# Selecting among crystals that contain magnesium by band gap

The search covers 10 crystals that contain magnesium, looking for a band gap of 5.5 eV with a tolerance of 0.2 eV. Each candidate is calculated separately with SCAN in VASP. The calculations rest on structures relaxed earlier with PBEsol. The search can draw on the mean atomic mass, which is known for every candidate:

| candidate | structure | mean atomic mass (u) |
|---|---|---|
| MgZnO2 | P-4m2 | 30 |
| MgGeN2 | P3m1 | 31 |
| Mg4As2Te | P4/mmm | 54 |
| MgCuO2 | P-4m2 | 30 |
| MgSn2O5 | Cmcm | 43 |
| MgO | rock salt | 20 |
| Mg2TeS | P3m1 | 52 |
| MgAs2O5 | Cmcm | 32 |
| MgAl2O4 | Imma | 20 |
| Mg2CrMoO8 | Amm2 | 27 |

Among crystals that contain magnesium, a higher mean atomic mass mostly goes with a smaller band gap, according to earlier results. The search uses this trend to pick the next candidate. MgCuO2 comes first and gives 0.4 eV. This is too low, so a crystal with a lower mean atomic mass is next: MgO, with 20 u. It gives 5.6 eV. This crystal meets the target of 5.5 eV, so the search ends after two runs.